For Ge2As2Te5 (P-3m1), the pressure is varied until the lattice parameter c is within 0.0200 Å of 16.5987 Å. All runs use rev-vdW-DF2 in Quantum ESPRESSO 7.5. Calculations are available only at 0, 0.5, 1 and 2 GPa.

The search starts at 1 GPa, which gives 16.4302 Å. 0.5 GPa is chosen next. The value so far is too low, and pressure usually shortens the lattice parameters. The run with 0.5 GPa gives 16.5119 Å. A straight line through the last two runs reaches the target at about -0.03 GPa. The nearest available setting is 0 GPa, which gives 16.6077 Å. This is within the tolerance, and the search ends.